Out of 14 crystals of four elements, I want one whose Debye temperature comes to 549.52 K within 10.00 K. The calculations use WC in SIESTA 5.4.2, and I do them for one candidate at a time. The mean atomic mass is already known for every candidate and is listed below.

```
candidate	mean atomic mass (u)
BaSrHf2O6 (Fm-3m)	67.79
GaInHgTe4 (I-4)	127.93
Cs2AgBiBr6 (Fm-3m)	106.21
Mg2ZnCdSe4 (P-42m)	67.79
CaCdPF (P4/nmm)	50.62
Li2HgSiSe4 (I-42m)	69.80
MgHgPb2As4 (I-4)	117.37
Ga3CuP2Se2 (P-4m2)	61.58
ZnCdSn2Sb4 (I-4)	112.78
TaNbP2O10 (P4mm)	35.41
CdHgSeS (P3m1)	106.01
SrBiSbO6 (P312)	57.15
Al2CuAuSe4 (I-4)	78.80
SnPbSeS (R3m)	109.24
```

Earlier results for crystals of four elements show that those with a higher mean atomic mass mostly have a lower Debye temperature. This relation guides the choice among the candidates.

First run: Cs2AgBiBr6, giving 144.19 K.

Since the result is below the target, I picked a crystal with a lower mean atomic mass: TaNbP2O10, at 35.41 u. It gives 547.71 K.

This crystal meets the criterion, so I stopped after two runs.